Screening crystals of space group F-43m by band gap

This entry identifies which of 11 crystals of space group F-43m has a band gap of 5.55 eV, within 0.20 eV. It calculates the band gap for one candidate at a time with r2SCAN in VASP. The following table gives the mean nearest-neighbour distance of each candidate from earlier calculations.

| candidate | mean nearest-neighbour distance (Å) |
|---|---|
| In5CuSe8 | 2.60 |
| ZrSiO4 | 1.68 |
| K2GaBO4 | 1.93 |
| Ni2AgSn | 2.67 |
| NaLaHfPbO6 | 2.21 |
| Ti5SiN8 | 1.91 |
| CsRbPtCl6 | 2.62 |
| LiAgAuSn | 2.86 |
| ZnAl4CdO8 | 1.94 |
| NiAu2Sn | 2.80 |
| NiCuAgSn | 2.70 |

The search relies on a trend from earlier results for crystals of space group F-43m: where the mean nearest-neighbour distance is larger, the band gap is mostly smaller. Starting with NiCuAgSn, the search obtains 0.00 eV. Since the value lies below the target, the search picks ZrSiO4, whose mean nearest-neighbour distance of 1.68 Å is smaller. It gives 5.43 eV. This crystal is the one the search looks for, so the search stops here.